### Finding the biaxial strain in the (100) plane at which MgZnHg3Te5 (Imm2) reaches a target in-plane stress

At which biaxial strain in the (100) plane does the in-plane stress of MgZnHg3Te5 (Imm2) reach 1.0 GPa, within 0.1 GPa? This section answers the question with PBEsol calculations in VASP 6.6.1. Calculations are available only at -1.5, -0.75, +0.75 and +1.5 %.

The initial run is made at +0.75 % and gives 0.5 GPa.

It is known that more stretching needs more tensile stress. Given a result that is too low, the search continued with +1.5 %, which gave 1.0 GPa.

With this result inside the tolerance, the search is complete.